## The volume per atom of BiClO (P4/nmm) as a function of pressure, with a search for a target value

For BiClO (P4/nmm), I want the pressure that puts the volume per atom at 17.19 Å³, within 0.09 Å³. The runs use PET-OMat-S+D3(BJ) in UPET 0.3.1. My calculations cover 0, 2, 4, 6 and 8 GPa and nothing else.

I start at 0 GPa, which gives 18.62 Å³. The last result was too high. Since pressure lowers the volume per atom, the target lies toward 2 GPa, and that run gave 18.00 Å³. A straight line through the last two runs reaches the target at about 4.6 GPa. The nearest available setting is 4 GPa, which gives 17.55 Å³. A linear estimate gives about 5.6 GPa. The nearest setting to that is 6 GPa, where the result is 17.18 Å³. It meets the target of 17.19 Å³ within the tolerance, so I made no further runs.

All runs mentioned so far are summarized below, in the order they were done.

| pressure (GPa) | volume per atom (Å³) |
|---|---|
| 0 | 18.62 |
| 2 | 18.00 |
| 4 | 17.55 |
| 6 | 17.18 |